The question here is which of 14 films that contain niobium has an ionisation energy of 6.237 eV, within 0.090 eV, where the ionisation energy is calculated with PBE in VASP 6.6.1 one candidate at a time. We start from the band gap of each candidate, which earlier calculations provide, as shown in the following table.

```
candidate,crystal structure,film,band gap (eV)
NbBiO4(010),P2/c,5.7 Å,2.908
LaNbO4(001),I4_1/a,11.7 Å,3.899
NbBO4(110),I4_1/amd,8.9 Å,2.666
LiNbS3(11-20),R3c,9.5 Å,1.202
NbCrO4(110),I4_1md,9.4 Å,0.842
LaNbSi2O8(100),I-4m2,7.0 Å,2.476
Ta2Nb3N5(100),C2,5.2 Å,0.149
NbNO(110),I4_1md,8.4 Å,1.747
Nb2S5(100),C2,11.7 Å,0.708
MgTaNbO6(100),P4_2nm,7.2 Å,2.779
Y2ScNbO7(010),Cm,9.6 Å,3.677
NbVO5(010),Cm,3.7 Å,2.211
NbInO4(001),P2/c,5.2 Å,2.519
NbMnO4(100),I-4m2,3.9 Å,1.090
```

The choice is guided by a pattern seen in earlier results for films that contain niobium: a larger band gap mostly comes with a higher ionisation energy.

The first candidate is LaNbO4(001), and its ionisation energy comes out as 6.913 eV. That is too high, so a crystal with a smaller band gap is next: MgTaNbO6(100), whose band gap is 2.779 eV. It gives 7.915 eV. The result for MgTaNbO6(100) moved away from the target, against the rule of thumb, so the band gap is clearly not all that counts. The search continues. Because the result is too high, we choose NbMnO4(100) next, whose band gap of 1.090 eV is smaller. Its value is 6.621 eV. From a straight line through the previous two points, the target should correspond to a band gap near 0.589 eV. Nb2S5(100), with 0.708 eV, is the closest candidate left and comes out at 6.296 eV. That matches the target of 6.237 eV closely enough, and this crystal is the one the search was after.